For Zr2Ni (I4/mcm), we want to find the pressure at which the c-axis phonon-limited resistivity at 300 K comes to 65.60 μΩ cm, within 0.60 μΩ cm. We answer this with calculations using PBEsol in the unnamed plane-wave code. Only the following settings are open to us for calculations: 0, 1.5, 3 and 6 GPa. Any answer must come from one of these.

The search starts at 0 GPa, where the result is 72.26 μΩ cm. With 1.5 GPa, the next run gives 68.94 μΩ cm. We chose this setting because the first run, made at one end of the range, gave a value that was too high, which leaves only the settings on one side.

A linear estimate from the last two runs puts the target at about 3.0 GPa. The nearest setting we can use is 3 GPa, which gives 65.83 μΩ cm. That result lies within the tolerance, and we can stop here. The search took three runs.

For reference, here are all the runs from this example, listed in the order they were made.

```
pressure (GPa)  c-axis phonon-limited resistivity at 300 K (μΩ cm)
0                                                            72.26
1.5                                                          68.94
3                                                            65.83
```